### Target mean nearest-neighbour distance for Ni3Cu3Sn2 (Pm): search over strain along [001] under uniaxial stress

At which strain along [001] under uniaxial stress does the mean nearest-neighbour distance of Ni3Cu3Sn2 (Pm) come to 2.557 Å, within 0.001 Å? Calculations with MACE-MPA-0 in MACE 0.3.16 are used to answer this. Calculations are available only at the following settings: -1.5, -0.75, 0, +0.75 and +1.5 %.

Starting at 0 %, the calculation returns 2.567 Å. It is known that stretching a crystal usually moves its atoms apart. As the value was too high, the search moved to -1.5 %, and the result was 2.557 Å. This meets the target within the tolerance. In total, two runs were needed.